Searching films that contain tin for a given ionisation energy

Among 16 films that contain tin, which one has an ionisation energy of 4.720 eV to within 0.100 eV? I find out by calculating candidates one by one with HSE06@PBE, in GPAW. The structures used here had been relaxed beforehand with PBEsol, not with the method of the calculations themselves. For each candidate, the table gives its band gap from earlier calculations.

```
candidate          crystal structure                     film  band gap (eV)
Sn3Se3S2O(110)                     –    8 Å, O at the surface          1.372
SiSn(110)                zinc blende          6.4 Å, H-capped          2.039
SrSnS3(010)                     Pnma                    5.8 Å          2.607
Ge2SnTe3(010)                     Cm                    6.4 Å          0.859
Sn2SeS(100)                   Pmn2_1                    8.2 Å          1.537
Sn3Te2Se(11-20)                P-3m1                    8.7 Å          0.810
HfSnO4(010)                   P2_1/c                    9.6 Å          4.092
Hf3Sn3Se2S10(110)                  –   8 Å, Se at the surface          1.640
SnS2(110)                      I-42d                    6.1 Å          1.994
ZnCdSnO4(010)                      –  10 Å, Zn at the surface          2.455
SiGe2Sn(110)                   I-42d         10.3 Å, H-capped          1.507
Ge3Sn2Te3S2(010)                  Cm                    4.1 Å          1.407
Cd2SnO4(010)                       –  10 Å, Cd at the surface          2.020
BeSnP2(110)                    I-42d                    5.7 Å          0.597
Mg2SiSnO6(100)                     –  10 Å, Sn at the surface          4.177
SnPbTe2(110)                       –  10 Å, Sn at the surface          0.495
```

For films that contain tin, earlier results show that a higher ionisation energy mostly comes with a larger band gap. This guides my choice among the candidates.

A first calculation, for Ge3Sn2Te3S2(010), gives an ionisation energy of 4.971 eV. The value exceeds the target. Next comes Ge2SnTe3(010), with a smaller band gap of 0.859 eV, and it gives 4.781 eV. So this is the crystal the search was meant to find.